### Tuning the minimum direct gap of MgTe (zinc blende) by shear strain between [001] and [110]

At which shear strain between [001] and [110] does the minimum direct gap of MgTe (zinc blende) reach 2.89 eV, within 0.01 eV? I answer this question with calculations using SCAN in GPAW 26.7.0. Calculations are available only at the following settings: 0, +2.25, +4.5 and +6.75 %.

I started the search at 0 %, where the value comes out as 3.06 eV.

I began at one end of the range of settings, and the result there was too high. All remaining candidates lie on the opposite side, so the second run uses +4.5 %. It gives 2.89 eV.

That is close enough to 2.89 eV, and the search is complete.